### Screening of crystals that contain niobium for a specified elastic constant C12

This memo sets out a search among 13 crystals that contain niobium for an elastic constant C12 of 50 GPa within 1 GPa, calculating one candidate at a time with PBE+D3(BJ) in VASP 6.6.1.

Earlier calculations give the following values of formation energy for the candidates.

```
candidate	formation energy (eV/atom)
NbS2 (P6_3/mmc)	-1.1746
NbS2 (R3m)	-1.1655
NbTeSe (P-3m1)	-0.6274
NbS2 (CdI2 type)	-1.1423
NbTeSe (P6_3mc)	-0.6309
NbSeS (R3m)	-1.0141
NbSbN2Cl2 (R3m)	-0.6464
NbWTeSe3 (P3m1)	-0.5565
TaNbW2Se8 (P-6m2)	-0.6791
Nb2TeS3 (P3m1)	-0.9666
NbWSe2S2 (P3m1)	-0.8643
NbSeS (P6_3mc)	-1.0052
Nb2SeS3 (P3m1)	-1.0936
```

Past results for crystals that contain niobium suggest that a higher formation energy mostly means a lower elastic constant C12, and this is used to guide the search. We began with NbSeS (P6_3mc), which gives 55 GPa. Since the value is too high, the search moves to a higher formation energy and takes NbWSe2S2 (-0.8643 eV/atom), which yields 50 GPa. That identifies the crystal sought. The search is complete after two runs.